At which biaxial strain in the (110) plane does the band gap of GaInAsP (P-4m2) reach 0.967 eV, within 0.006 eV? Calculations with HSE06@PBE in GPAW answer this. The structures used here come from an earlier relaxation with PBE. Runs can only be done at -3.6, -2.4, -1.2 and 0 %. Nothing in between is available.

A first run at -1.2 % gives a value of 0.912 eV. The first value lies below the target. Which way to move is not yet known, so a second run follows at -3.6 %, with 0.979 eV.

The runs at -3.6 % and -1.2 % fall on either side of the target. A run at -2.4 %, between the two, yields 0.950 eV. The search ends without a setting inside the tolerance. 0.967 eV falls between the results for -3.6 % and -2.4 %. Closest: -3.6 %, with 0.979 eV. Interpolating linearly between the two gives roughly -3.1 %.